Screening films with (001) faces that contain oxygen for a chosen electron affinity

Of 10 films with (001) faces that contain oxygen, one was sought with an electron affinity of 2.56 eV, within 0.10 eV. The electron affinity was calculated candidate by candidate, using WC in GPAW. Before these runs, the structures had been relaxed using PBE.

The band gap of each candidate was already known from earlier calculations:

| candidate | crystal structure | film | band gap (eV) |
|---|---|---|---|
| MgTi2O5(001) | Cmcm | 15.2 Å | 2.004 |
| NbAlO4(001) | C2/m | 18.7 Å | 2.986 |
| ZnBi2O6(001) | P4_2/mnm | 5.0 Å | 0.358 |
| Ti3Se2O4(001) | – | 7 Å, Se at the surface | 0.542 |
| SiO2(001) | P4_12_12 | 7.1 Å | 3.917 |
| Mg3Si3S2O7(001) | – | 7 Å, S at the surface | 1.681 |
| LiAlO2(001) | P4_12_12 | 7.9 Å | 3.733 |
| Ti3S2O4(001) | – | 7 Å, S at the surface | 0.976 |
| TiO2(001) | – | 7 Å, O at the surface | 1.401 |
| TaAlO4(001) | C2/m | 6.2 Å | 4.259 |

Guide for the choice: in earlier results for films with (001) faces that contain oxygen, those with a larger band gap mostly had a smaller electron affinity.

The first crystal calculated was Ti3Se2O4(001), with a result of 5.63 eV. To bring the value down toward the target, a larger band gap was tried: TaAlO4(001), at 4.259 eV, which gave 2.62 eV. Its result lay within the tolerance, so this was the crystal looked for. The search ended after two runs.